Which of the 12 crystals that contain antimony has a Debye temperature within 6.0 K of 318.2 K? I calculated the candidates in turn with PET-OMAD-S, using UPET. For each candidate, the volume per atom from earlier calculations is as follows.

| candidate | structure | volume per atom (Å³) |
|---|---|---|
| AlIn2Sb2P | Cm | 29.090 |
| GaAlSb2 | F-43m | 28.831 |
| NiSb | NiAs type | 16.867 |
| AlGaIn2Sb4 | P3m1 | 31.627 |
| Ti5AlSb2 | I4/mcm | 17.347 |
| BaMg2Sb2 | P-3m1 | 31.593 |
| Al2GaSb2N | Imm2 | 21.364 |
| GaAlSb2 | R-3m | 23.160 |
| Al2GaIn3Sb6 | P3m1 | 31.692 |
| Ga2In4Sb3As3 | Cm | 29.308 |
| Y4SbP3 | Pm-3m | 23.791 |
| Al4Sb2AsP | Pmm2 | 25.140 |

Earlier results for crystals that contain antimony show that those with a larger volume per atom mostly have a lower Debye temperature, and this is used to guide the choice of candidates.

For the first candidate, AlGaIn2Sb4, the Debye temperature comes out as 213.4 K.

The value is too low. Moving to a smaller volume per atom, the next candidate was GaAlSb2 (R-3m), with 23.160 Å³, and it gave 207.3 K.

The rule of thumb failed for GaAlSb2 (R-3m), whose result lies further from the target. Clearly the volume per atom is not the only influence. Since the result is below the target, I chose a crystal with a smaller volume per atom, namely NiSb (16.867 Å³), which gave 316.9 K.

This is the crystal in question, and the search ends after three runs.